Here we look for a pressure that brings the lattice parameter a of Mg3ZnO4 (P4/mmm) to 2.9517 Å. The tolerance is 0.0050 Å. The runs use LDA in SIESTA. Pick from 0, 5, 10 and 20 GPa. Those are the only settings we can run.

The first try is at 0 GPa, and it gives 2.9659 Å. With the value too high, we look to what we know: pressure usually shortens the lattice parameters. This points to 5 GPa, which gives 2.9393 Å. The target of 2.9517 Å is bracketed by 0 GPa and 5 GPa, which are neighbouring settings. Both results still fall outside the tolerance. We report 5 GPa as the closest, with 2.9393 Å. If we draw a straight line between the two results, the target sits at about 2.7 GPa.